Question: at which share of Nb replaced by Ta does the Debye temperature of Nb3W3C5 (Cm) reach 460.7 K, within 2.0 K? Calculations with PET-MAD-S 1.6 in UPET answer it. Runs can be made only at 0, 33.3, 66.7 and 100 %. Settings in between cannot be run.

Start at 66.7 %. Result: 472.6 K. This is too high. One run does not show the direction. A second run at 0 % gives 504.0 K. Draw a straight line through the last two results. It meets the target at roughly 92 %. Next run: 100 %, giving 461.1 K. The result is close enough to the target 460.7 K. No further run is needed.